Among 8 crystals of two elements, which one has a density of 7.58 g/cm³, within 0.20 g/cm³? We calculate the density one candidate at a time with r2SCAN+D3(BJ) in the unnamed code. The table below gives the mean atomic mass, which we already have for each candidate.

| candidate | structure | mean atomic mass (u) |
|---|---|---|
| InN | wurtzite | 64.4 |
| MgO | rock salt | 20.2 |
| GaIn | Cmmm | 92.3 |
| Al2O3 | Cmc2_1 | 20.4 |
| AlN | wurtzite | 20.5 |
| WS2 | R3m | 82.7 |
| Al2O3 | R-3c | 20.4 |
| CS2 | R-3c | 25.4 |

Earlier results for crystals of two elements show that a higher mean atomic mass mostly goes with a higher density, and we use that to pick the next candidate.

Beginning with InN, we get a density of 6.92 g/cm³.

Since that is too low, WS2, with a higher mean atomic mass of 82.7 u, is next. Result: 7.64 g/cm³.

So the search stops here, since this crystal is the one we were after, found after two runs.